For C (diamond), we search for the biaxial strain in the (001) plane that brings the minimum direct gap to 5.702 eV. A result within 0.008 eV counts as a match. The method is r2SCAN+D3(BJ), and the program is VASP. The runs are limited to -2.25, -1.5, -0.75 and 0 %.

The first run is at 0 %. It gives 5.861 eV.

The search started at one end of the range, and the result was too high. That leaves only the settings on one side. I chose −1.5 % for the next run. The result was 5.753 eV.

A linear estimate from the last two runs gives about −2.21 %. The closest setting we have is −2.25 %. The run there gives 5.697 eV.

That is close enough to the target of 5.702 eV. The search stops here.